## Finding the pressure that gives Ba2NbSnO6 (P4/mmm) a set density

We want the pressure at which the density of Ba2NbSnO6 (P4/mmm) reaches 7.2 g/cm³, within 0.1 g/cm³. SevenNet-l3i5 calculations in SevenNet answer this. Our data set gives results at 0, 5, 10 and 15 GPa only.

Run one uses 10 GPa and yields 7.0 g/cm³.

Our current result is too low. Because pressure raises the density, we choose 15 GPa next. That run gives 7.2 g/cm³.

This is close enough. We end the search here.